Screening of crystals of space group Cmmm for volume per atom

Which of 13 crystals of space group Cmmm has a volume per atom of 9.4 Å³, within 0.4 Å³? The volume per atom is calculated for one candidate at a time with PBE in the unnamed plane-wave code. Each candidate's mean atomic mass, known in advance, is given below.

| candidate | mean atomic mass (u) |
|---|---|
| Ba2SrZr3O9 | 52 |
| Ba2SrTi3O9 | 43 |
| Ti2Sn3O10 | 41 |
| MgIn2Sn | 93 |
| VNCl | 33 |
| Sc3GaN4 | 33 |
| BaSrPb2O6 | 74 |
| Ba2SrHf3O9 | 69 |
| Ti6CN5 | 31 |
| TiAl2 | 34 |
| Al2GaNi2Pt | 73 |
| VWS4 | 61 |
| LaCdNiSi | 85 |

For crystals of space group Cmmm, earlier results indicate that the volume per atom mostly rises with the mean atomic mass: a higher mean atomic mass usually means a larger volume per atom. This informs the selection. For Sc3GaN4, the first candidate, the volume per atom comes out as 11.1 Å³. Too high, so the search turns to a lower mean atomic mass, choosing Ti6CN5 (31 u), which gives 9.7 Å³. This crystal meets the criterion, and the search concludes after two runs.